Biaxial strain in the (110) plane as a handle on the density of CdCu2SnTe4 (I-42m)

In this exercise, the biaxial strain in the (110) plane is varied until the density of CdCu2SnTe4 (I-42m) lies within 0.02 g/cm³ of 6.03 g/cm³. The density is calculated with r2SCAN in VASP 6.6.1. You may choose from -2.4, -1.2, 0, +1.2 and +2.4 %, and no other settings are possible.

Starting at +2.4 %, the result is 5.78 g/cm³. So far the result is too low, and it is known that stretching a crystal usually lowers its density. The search therefore continues with 0 % and obtains 5.96 g/cm³. Next, a linear estimate from the last two runs gives about −0.9 %, so the run is made at −1.2 %. It gives 6.04 g/cm³. The target of 6.03 g/cm³ is now met within the tolerance, and the search is complete.